Finding a crystal with a set maximum zone-centre phonon frequency without LO shift among crystals of two elements

Which of 10 crystals of two elements has a maximum zone-centre phonon frequency without LO shift of 292.1 cm⁻¹, within 4.0 cm⁻¹? The maximum zone-centre phonon frequency without LO shift is calculated with EAM in LAMMPS, one candidate at a time.

Table: volume per atom of each candidate, from earlier calculations.

\begin{tabular}{lr}
\hline
candidate & volume per atom (Å³) \\
\hline
TiW4 (R-3m) & 16.3 \\
Fe4Ni (C2/m) & 11.3 \\
ZrW2 (cubic Laves) & 18.5 \\
Cu5Pt (C2/m) & 11.8 \\
AgPd3 (I4/mmm) & 15.2 \\
CoPt (WC type) & 12.7 \\
Ag3Au (Cu3Au type) & 16.8 \\
Ta2Mo5 (I4/mmm) & 16.2 \\
CoCu2 (C2/m) & 11.6 \\
NiPd (WC type) & 13.3 \\
\hline
\end{tabular}

Among crystals of two elements, a larger volume per atom has mostly gone with a lower maximum zone-centre phonon frequency without LO shift in earlier results, and the search uses this.

Fe4Ni comes first and gives 370.1 cm⁻¹.

The value exceeds the target, so the next candidate has a larger volume per atom. Ta2Mo5, at 16.2 Å³, gives 232.8 cm⁻¹.

A straight line through the last two results puts the target at a volume per atom of about 14.1 Å³. Nearest among the rest is NiPd (13.3 Å³), which gives 248.1 cm⁻¹.

The value falls short of the target, so the next candidate has a smaller volume per atom. Cu5Pt, at 11.8 Å³, gives 279.5 cm⁻¹.

Since that is too low, CoCu2, with a smaller volume per atom of 11.6 Å³, is next. Result: 293.3 cm⁻¹.

This crystal matches the target value 292.1 cm⁻¹, so the search stops after five runs.